### Finding the biaxial strain in the (100) plane that gives SiO2 (rutile) a chosen mean nearest-neighbour distance

We seek the biaxial strain in the (100) plane at which SiO2 (rutile) has a mean nearest-neighbour distance of 1.7636 Å, within 0.0020 Å. The calculations use SevenNet-l3i5 in SevenNet 0.13.0. The search is limited to the settings -2, -1, 0, +1 and +2 %.

We start at +2 %. The result is 1.7957 Å. The value so far is too high. We know that stretching a crystal usually moves its atoms apart. The next setting is therefore 0 %. It gives 1.7750 Å. A linear estimate puts the target at about -1.1 %. The closest setting we can use is -1 %. This yields 1.7649 Å. The run at -1 % gives 1.7649 Å, which meets the target. In total, three runs were made.